The task is to locate the biaxial strain in the (001) plane for which the strain normal to the plane of LaTaO4 (Pbca) equals -1.28 %, with a tolerance of 0.30 %. All runs use r2SCAN+SOC in the unnamed code. Calculations are available only at -2.4, -1.2, +1.2 and +2.4 %, so the question can be answered only for these settings.

The first run, at -1.2 %, gives 1.40 %.
It is known that a crystal that is stretched in a plane usually gets thinner across it. With the current value too high, the search therefore continues at +1.2 %, where the result is -1.35 %.
After two runs, the setting +1.2 % yields -1.35 %, which meets the target of -1.28 %.
Between the runs, interpolation gives about +1.14 % as the setting for exactly -1.28 %.